Sought here is the share of Ge replaced by C at which GeSn (zinc blende) attains a mean nearest-neighbour distance of 2.532 Å, within 0.050 Å, as calculated with PBEsol in the unnamed plane-wave code. Runs are restricted to 0, 25, 50, 75 and 100 %, and no intermediate settings can be computed.

With the first setting, 100 %, the value is 2.180 Å. A value that is too low, from a first run at an extreme setting, leaves settings on one side only. Next in line was 50 %, which gave 2.351 Å. At 25 %, beyond the last setting in the same direction, the result is 2.413 Å. Right direction, not far enough. Going further, to 0 %, gives 2.648 Å. Although 2.532 Å lies between the results for 0 % and 25 %, two neighbouring settings, neither is within the tolerance, and the search stops without a match. The nearer is 0 %, giving 2.648 Å. Linear interpolation between them reaches the target at about 12 %.